**Finding the strain along [11-20] under uniaxial stress that gives AlN (wurtzite) the wanted band gap**

This memo records a search for the strain along [11-20] under uniaxial stress at which AlN (wurtzite) reaches a band gap of 4.82 eV, give or take 0.01 eV. All runs use r2SCAN+D3(BJ) in GPAW 26.7.0. Structural relaxation was done separately, with PBE, before the calculations reported here. My runs are limited to -2.25, -1.5, -0.75 and 0 %.

The first run, at -2.25 %, gives 4.93 eV. The first run was at the end of the setting range, and its value was too high. With only one direction left, I moved to -0.75 %, which gave 4.82 eV. That is close enough. The answer is -0.75 %, with 4.82 eV, found in two runs.